# The biaxial strain in the (001) plane at which ScAlGaInO6 (Cm) reaches a chosen minimum direct gap

At which biaxial strain in the (001) plane does the minimum direct gap of ScAlGaInO6 (Cm) reach 2.94 eV, within 0.02 eV? Calculations with PBE in Quantum ESPRESSO answer this. Calculations can only be carried out at the following settings: -1.5, -0.75, 0, +0.75 and +1.5 %.

A first run is made at -0.75 %, and it gives 2.89 eV.

This is too low, and a single run does not show which way to go, so a second run is made at +0.75 %. It gives 2.69 eV.

This moved the value the wrong way. A run at -1.5 %, on the other side, gives 2.97 eV.

The closest result is the one for -1.5 %, at 2.97 eV, but it is still outside the tolerance. The target of 2.94 eV lies between the results for the neighbouring settings -1.5 % and -0.75 %, and a straight line between those two results reaches it at about -1.22 %.